The question addressed was at what strain along [100] under uniaxial stress the mean nearest-neighbour distance of CaFe2AsP (I4mm) would be 2.343 Å, with a tolerance of 0.001 Å. It was answered by a series of LDA calculations in CP2K 2026.2. The calculations were restricted to -3, -2, -1 and 0 %, and no other settings were available.

The first run, at 0 %, gave 2.350 Å. The current value was too high, and because stretching a crystal usually moves its atoms apart, the search turned to the side this implied. At -1 % the result was 2.343 Å. As this was within the tolerance, the search stopped at that point.